# Finding a crystal with a wanted change in volume per atom among palladium-doped crystals

This search covers 12 palladium-doped crystals. The aim is a change in volume per atom of -0.874 %, with a tolerance of 0.070 %, and the change in volume per atom is computed with PET-MAD-S 1.6 in UPET for one candidate at a time.

Earlier calculations already give the distance to the site's neighbours for every candidate. These values are collected here.

| candidate | crystal structure | defect | mean distance to neighbours (Å) |
|---|---|---|---|
| NiRuSi2 | P4/mmm | Pd-doped, cell of 32 atoms | 2.712 |
| LaInCu2 | Heusler | Pd-doped, cell of 32 atoms | 2.993 |
| Al4CoNiRu2 | R-3m | Pd-doped, cell of 32 atoms | 2.565 |
| YIr2 | cubic Laves | Pd-doped, cell of 24 atoms | 2.696 |
| Al3Ag | Cmmm | Pd-doped, cell of 32 atoms | 2.788 |
| AlNi | CsCl type | Pd-doped, cell of 32 atoms | 2.577 |
| AuSn | NiAs type | Pd-doped, cell of 32 atoms | 2.800 |
| Cu3Pt | Cu3Au type | Pd-doped, cell of 32 atoms | 2.605 |
| NiRuSi4 | P4/mmm | Pd-doped, cell of 24 atoms | 2.484 |
| Zr3Au | Pm-3n | Pd-doped, cell of 32 atoms | 3.076 |
| CoPtSi2 | Pmn2_1 | Pd-doped, cell of 32 atoms | 2.577 |
| AlAg | P2/m | Pd-doped, cell of 32 atoms | 2.854 |

Within palladium-doped crystals, earlier results link a larger distance to the site's neighbours to a smaller change in volume per atom in most cases. This relation shapes the choice of candidates. The search begins with Pd-doped Cu3Pt, with a change in volume per atom of -0.138 %. The target lies lower, so we went to a crystal with a larger distance to the site's neighbours: Pd-doped AuSn, at 2.800 Å, which gives -0.872 %. This crystal is the one we were looking for, so the search stops here.